# Adjustment of strain along [110] under uniaxial stress to reach the required isotopically pure lattice thermal conductivity at 300 K of BaF2 (fluorite)

Target: an isotopically pure lattice thermal conductivity at 300 K of 4.3 W/(m K) for BaF2 (fluorite), tolerance 0.1 W/(m K). Variable: strain along [110] under uniaxial stress. Calculations: PET-OMAD-S in UPET 0.3.1. Calculations can be carried out for -1.5, 0, +1.5 and +3 % only, and at no other setting.

Starting at 0 %, the calculation gives 5.5 W/(m K).

Since the result exceeds the target and a single point gives no direction, a probe at -1.5 % follows. It returns 5.7 W/(m K).

The result moved away from the target, so the search reverses to +1.5 %, which gives 4.8 W/(m K).

Drawing a straight line through the last two points puts the target near +3.2 %. The run at +3 %, the closest available setting, gives 4.3 W/(m K).

The result meets the target of 4.3 W/(m K) within tolerance. The search ends after four runs.